At which biaxial strain in the (010) plane does the in-plane stress of CoNiSiGe (P2_1) come to 3.90 GPa, within 0.80 GPa? Calculations with MACE-MPA-0, run in MACE, are used to find out. The settings open to calculation are limited to -3, -1.5, +1.5 and +3 %.

Starting at −3 %, the result is −8.73 GPa. At this stage the result is too low. It is known that more stretching needs more tensile stress, so the search moved to +1.5 %, which gave 3.55 GPa. As this is within the tolerance around the target, the search ends.